The question was which of 11 crystals that contain scandium comes to a band gap of 3.4 eV, within 0.1 eV. I calculated the band gap one candidate at a time with PBEsol in Quantum ESPRESSO 7.5.

For each candidate, the formation energy is known from earlier calculations. Here they are:

| candidate | structure | formation energy (eV/atom) |
|---|---|---|
| ScSbO4 | Cmmm | -2.3942 |
| Mg2Sc2GaInC4 | I-42m | 0.5115 |
| LaScHf2O7 | C2/c | -3.4462 |
| Y5ScTa2O14 | C2/m | -3.4309 |
| LaScAl2N4 | R-3m | -1.2740 |
| Sc6FeTe2 | P-62m | -0.6774 |
| ScGaCuO4 | R3m | -2.0758 |
| Ca2ScVO6 | P4/mmm | -2.9014 |
| Ba3Sc2S6 | I4/mmm | -2.0913 |
| Y2ScAlN4 | P2/m | -1.6279 |
| Sc3AlInN5 | P2/m | -1.4194 |

Since earlier results for crystals that contain scandium show that a higher formation energy mostly comes with a smaller band gap, I let this guide the choice.

I started with LaScHf2O7, whose band gap came out at 4.1 eV. This was too high, which called for a higher formation energy. I chose Ca2ScVO6 at -2.9014 eV/atom, and the result was 0.0 eV. A straight line through the last two results puts the target at a formation energy of about -3.3532 eV/atom. Of the crystals left, Y5ScTa2O14 comes nearest, at -3.4309 eV/atom, and it gave 3.4 eV. This is therefore the crystal the search was meant to find, reached after three runs.